Among 12 crystals that contain hafnium, is there one whose formation energy comes to -2.95 eV/atom, within 0.10 eV/atom? The formation energy of each candidate is worked out in turn, using PBEsol in GPAW.

Earlier calculations already give the mean nearest-neighbour distance of each candidate, as the table below shows.

```
candidate   structure  mean nearest-neighbour distance (Å)
HfTaMoSi6          P2                                 2.56
BaCaZrHfO6       Pmmm                                 2.23
HfSi3O8            C2                                 1.66
HfTiSi2          Pmmm                                 2.69
HfRuPb2O6        I4mm                                 2.11
HfTiNb2O8       I-42m                                 1.96
Hf2TiTaN4        Cmmm                                 2.20
Lu2HfSiO7          Cm                                 1.85
Hf3TiN2          Amm2                                 2.15
ZrHf2SiO8       I-4m2                                 1.84
HfTiSiGe         Pmma                                 2.62
Y4HfTi3O14       R-3m                                 2.02
```

The choice is guided by what earlier results show for crystals that contain hafnium: those with a larger mean nearest-neighbour distance mostly also have a higher formation energy.

The first candidate is Hf2TiTaN4, with a formation energy of -1.67 eV/atom.

To bring the value down, the next choice has a smaller mean nearest-neighbour distance: Lu2HfSiO7, at 1.85 Å, giving -3.32 eV/atom.

A straight line through the last two points suggests a mean nearest-neighbour distance near 1.93 Å. Of those left, HfTiNb2O8 (1.96 Å) comes closest, and yields -2.89 eV/atom.

This crystal is the one the search set out to find.